Here is the question. Which of these 11 crystals that contain tellurium has a maximum zone-centre phonon frequency without LO shift of 199.4 cm⁻¹, within 6.0 cm⁻¹? We calculate the maximum zone-centre phonon frequency without LO shift one candidate at a time, with SevenNet-0 in SevenNet 0.13.0.

Each candidate comes with a known mean atomic mass. The table shows these values.

```
candidate    structure  mean atomic mass (u)
Pb6TeSe5          P3m1                 147.1
Ba2CuTe3           P-6                 120.2
Zn2TeSe         P4/mmm                  84.3
Ca2TeO            R-3m                  55.9
Mg3CdTe2S2        Cmm2                  63.1
CdSn2Te2Se        P3m1                 114.0
Zn6Te5Se          C2/m                  92.4
HgPbTeSe           R3m                 153.6
Zn2Cd2TeSe3       P3m1                  90.0
LiScTe2            R3m                  76.8
Mg7HgTe2S6        P3m1                  51.1
```

We can lean on earlier results for crystals that contain tellurium. In those, the maximum zone-centre phonon frequency without LO shift is mostly lower where the mean atomic mass is higher. So we pick candidates with that in mind.

We start with CdSn2Te2Se. The result is 157.1 cm⁻¹. That is too low. So we want a crystal whose mean atomic mass is lower. We take Zn6Te5Se, with a mean atomic mass of 92.4 u. It gives 133.6 cm⁻¹. The result for Zn6Te5Se moved away from the target. That goes against the rule of thumb. So the mean atomic mass is not all that matters. We fell short. So we pick Mg3CdTe2S2, which has a lower mean atomic mass of 63.1 u. The result is 285.4 cm⁻¹. Draw a straight line through the last two results. It puts the target at a mean atomic mass of about 79.7 u. Of the crystals left, LiScTe2 comes nearest, at 76.8 u. It gives 279.9 cm⁻¹. Too high. We move to Zn2Cd2TeSe3, whose mean atomic mass is higher at 90.0 u. That gives 198.9 cm⁻¹. That result falls inside the tolerance. The search ends here with this crystal, after five runs.